For TiVC2 (R-3m), we look for the biaxial strain in the (11-20) plane that brings the strain normal to the plane to −0.93 %, to within 0.10 %, using PET-OMAD-S calculations in UPET 0.3.1. The available settings are limited to -2, -1, +1 and +2 %.

At −1 %, the first result is 0.65 %. +2 % comes next, because the value is too high and a crystal that is stretched in a plane usually gets thinner across it. This run gives −1.12 %. The results at −1 % and +2 % bracket the target. A run at +1 %, between them, gives −0.58 %. Between +1 % and +2 %, two adjacent settings, the result passes −0.93 %, yet neither one lands within tolerance. The nearest is +2 %, giving −1.12 %. A linear estimate places the crossing near +1.6 %.